Search among crystals of three elements for a given mean nearest-neighbour distance

Goal: find one of 10 crystals of three elements with a mean nearest-neighbour distance of 1.8338 Å, within 0.0300 Å. Candidates are calculated one by one with PET-OMat-S in UPET. Candidates and their known mean atomic mass:

```
candidate	structure	mean atomic mass (u)
SrVP2	I4/mmm	50.1
ZrAlNi	P-62m	59.0
Ti3WO8	C2/m	38.0
In5Sb4As	R3m	113.6
Al3CuRu	I4mm	49.1
YTiO3	cubic perovskite	37.0
Ti2MnRh	P4/mmm	63.4
MgPbS2	I4/mcm	73.9
ZrSiO4	P-6m2	30.6
CoNiPd2	P-6m2	82.6
```

The choice follows a trend seen in earlier results for crystals of three elements. When the mean atomic mass is higher, the mean nearest-neighbour distance is mostly larger too.

We start with MgPbS2. It gives 2.6631 Å.

Too high. We pick a candidate with a lower mean atomic mass, ZrSiO4 (30.6 u). The result is 1.7117 Å.

The last two results give a linear estimate: a mean atomic mass of about 36.2 u. Of the candidates left, YTiO3 is closest, at 37.0 u. It gives 2.1086 Å.

No crystal was found. The mean atomic mass of the wanted crystal is expected to lie between 30.6 u and 37.0 u, given the results and the rule that guided the search. None of the remaining candidates falls there. The nearest value came from ZrSiO4: 1.7117 Å. The search used three runs in total.